Finding the biaxial strain in the (001) plane at which GeO2 (Pbcn) reaches a target band gap

To find the biaxial strain in the (001) plane that gives GeO2 (Pbcn) a band gap of 2.00 eV (within 0.02 eV), I ran a series of WC calculations in Quantum ESPRESSO. All structures used here come from an earlier relaxation with r2SCAN. Of all the settings one might want, only -1.5, -0.75, 0, +0.75 and +1.5 % can actually be computed.

The first run, at +1.5 %, gives 1.81 eV. At an end of the range, the first value was too low. There is nothing further out to try, so the search steps inward to 0 %, where the value is 2.01 eV.

This result is close enough to 2.00 eV, and the search ends after two runs. Between the runs, an interpolation gives about +0.075 % as the setting for exactly 2.00 eV.